The aim is a crystal with a band gap of 2.625 eV, within 0.200 eV, chosen from 17 crystals that contain magnesium. Candidates are calculated one by one with r2SCAN+SOC in VASP. These values rest on structures that had already been relaxed, using r2SCAN rather than the present method. Each candidate comes with a known mean atomic mass, given in this table.

| candidate | structure | mean atomic mass (u) |
|---|---|---|
| MgS | P4_2/mnm | 28 |
| MgWN2 | P6_3/mmc | 59 |
| MgS | NiAs type | 28 |
| MgHfN2 | P3m1 | 58 |
| MgTaPt2 | P4/mmm | 149 |
| Mg3Sb2As2P2 | Cmm2 | 59 |
| MgPd | CsCl type | 65 |
| Mg3Hg2Se5 | I-4m2 | 87 |
| MgZrN2 | P3m1 | 36 |
| MgSe | P4_2/mnm | 52 |
| MgO | CsCl type | 20 |
| MgSe | NiAs type | 52 |
| MgO | NiAs type | 20 |
| MgTiN2 | P3m1 | 25 |
| LaMg | CsCl type | 82 |
| MgPt2W | P4/mmm | 150 |
| MgVN2 | P3m1 | 26 |

Within crystals that contain magnesium, earlier results point to a trend: the mean atomic mass and the band gap mostly move in opposite directions. I choose the next candidate with this in mind.

1. For MgO (CsCl type), the first candidate, I find 3.524 eV.
2. That is too high, so I turn to a crystal with a higher mean atomic mass: MgZrN2, at 36 u. It gives 2.619 eV.

That is within the tolerance, so this is the crystal I was looking for.